For Al2GaAsP2 (I-4m2), the share of Al replaced by Pb is sought that gives a lattice parameter c of 16.58 Å, with a tolerance of 0.02 Å. All runs use PBEsol in the unnamed plane-wave code. Calculations can be carried out at the following settings only: 0, 5.56, 10 and 25 %.

Starting at 5.56 %, the calculation yields 16.69 Å. The value exceeds the target, and one run does not show which way to go, so 25 % is tried next. It gives 17.07 Å.

Wrong direction, reversed. Next run at 0 %: 16.58 Å. This meets the target of 16.58 Å within the tolerance, and the search stops here.